# Locating the biaxial strain in the (11-20) plane that gives MnTe (NiAs type) a chosen volume per atom

Calculations with PBEsol, run in GPAW 26.7.0, are used to find the biaxial strain in the (11-20) plane at which MnTe (NiAs type) has a volume per atom of 21.21 Å³ to within 0.03 Å³. Calculations are restricted to 0, +0.5, +1 and +1.5 %, with no values in between.

At 0 %, the first result is 21.13 Å³.

+0.5 % is chosen next because the value is too low and stretching a crystal usually gives it more volume. It gives 21.28 Å³.

The target of 21.21 Å³ sits between the results for 0 % and +0.5 %, two neighbouring settings, and neither is close enough. +0.5 % gives the nearer value, 21.28 Å³. A linear fit between the two suggests about +0.27 %.